The aim here is to find the biaxial strain in the (0001) plane at which Hf2TiS6 (P-3m1) attains a minimum direct gap of 0.34 eV, to within 0.01 eV. The minimum direct gap is computed with PBE+D3(BJ) in GPAW 26.7.0. It should be kept in mind that the calculations were restricted to -0.8, 0, +0.8 and +1.6 %.

At 0 %, the initial run returns 0.40 eV.
The value lies above the target. Since one run alone cannot show the direction, we try +1.6 % next and obtain 0.31 eV.
Fitting a straight line to the last two results gives an estimate of about +1.07 %. The nearest available choice is +0.8 %, where the calculation returns 0.36 eV.
The search ends without a suitable setting. The target, 0.34 eV, falls between the results for +0.8 % and +1.6 %, two adjacent settings, and neither lies within the tolerance. The nearer result is that of +0.8 %, at 0.36 eV. Interpolating linearly between them suggests the target would be reached near +1.12 %.

The runs discussed so far are gathered below, arranged in the sequence in which they were performed.

```
strain (%)  minimum direct gap (eV)
0                              0.40
1.6                            0.31
0.8                            0.36
```